At which biaxial strain in the (0001) plane does the strain normal to the plane of GaInP2 (P3m1) reach 1.171 %, within 0.100 %? Calculations with PBEsol in VASP can answer this. Runs were possible at a fixed set of settings only. These were -2.4, -1.2, +1.2 and +2.4 %.

We start at +1.2 %. The result is -0.548 %. It is known that a crystal that is stretched in a plane usually gets thinner across it. With the value too low, the search turns to -2.4 %. The result there is 1.160 %. That meets the target of 1.171 %, so the search is over.